### The net spin moment per atom of films that contain boron and the search for a target value

The aim was to find, among 13 films that contain boron, a crystal with a net spin moment per atom of 0.701 μB within 0.030 μB. Calculations used PBEsol in GPAW, one candidate after another. The table below lists the mean nearest-neighbour distance of each candidate from earlier calculations.

```json
[
  {"candidate": "Mn2AlB2(100)", "crystal structure": "Cmmm", "film": "4.3 Å", "mean nearest-neighbour distance (Å)": 2.00},
  {"candidate": "Ta2MnB6(11-20)", "crystal structure": "–", "film": "9 Å, Mn at the surface", "mean nearest-neighbour distance (Å)": 1.94},
  {"candidate": "CeNi2B2C(100)", "crystal structure": "I4/mmm", "film": "5.4 Å", "mean nearest-neighbour distance (Å)": 1.83},
  {"candidate": "MnB(001)", "crystal structure": "Pnma", "film": "8.1 Å", "mean nearest-neighbour distance (Å)": 1.93},
  {"candidate": "FeB4(010)", "crystal structure": "Pnnm", "film": "7.9 Å", "mean nearest-neighbour distance (Å)": 1.74},
  {"candidate": "Mn2Fe3Ni5B10(010)", "crystal structure": "–", "film": "7 Å, Mn at the surface", "mean nearest-neighbour distance (Å)": 1.92},
  {"candidate": "FeB(010)", "crystal structure": "Pnma", "film": "8.8 Å", "mean nearest-neighbour distance (Å)": 1.93},
  {"candidate": "CrFeB2(010)", "crystal structure": "Pmc2_1", "film": "8.1 Å", "mean nearest-neighbour distance (Å)": 1.92},
  {"candidate": "Fe2MoB4(001)", "crystal structure": "Immm", "film": "18.8 Å", "mean nearest-neighbour distance (Å)": 1.94},
  {"candidate": "Cr2AlB2(100)", "crystal structure": "Cmmm", "film": "4.4 Å", "mean nearest-neighbour distance (Å)": 2.00},
  {"candidate": "Co2B(101)", "crystal structure": "I4/mcm", "film": "4.8 Å", "mean nearest-neighbour distance (Å)": 2.05},
  {"candidate": "FeNiB(110)", "crystal structure": "Fmmm", "film": "7.1 Å", "mean nearest-neighbour distance (Å)": 2.04},
  {"candidate": "FeCoB(010)", "crystal structure": "Ima2", "film": "10.0 Å", "mean nearest-neighbour distance (Å)": 2.04}
]
```

Among films that contain boron, a larger mean nearest-neighbour distance mostly goes with a larger net spin moment per atom, according to earlier results. This trend guided the search. For FeB4(010), the first candidate, the net spin moment per atom is 0.053 μB. The value is too low. The next candidate, Ta2MnB6(11-20), has a larger mean nearest-neighbour distance of 1.94 Å and gives 0.276 μB. To raise the result, we chose Co2B(101), whose mean nearest-neighbour distance is larger (2.05 Å). This gives 0.689 μB. This crystal meets the target of 0.701 μB, and the search ends.